Using PBE+U in SIESTA 5.4.2, I looked for the strain along [0001] under uniaxial stress at which the band gap of BiFeO3 (R3c) equals 2.208 eV to within 0.008 eV. Before these calculations, I had relaxed the crystal structures with PBEsol. The settings available to me were limited to -2, -1, 0, +1 and +2 %.

I started at 0 % and got 2.174 eV.

Too low, but a single run does not show which way the value moves. A second run at +1 % gives 2.212 eV.

This falls within the tolerance, and I stopped there.

An interpolation between the runs suggests that exactly 2.208 eV is reached near +0.89 %.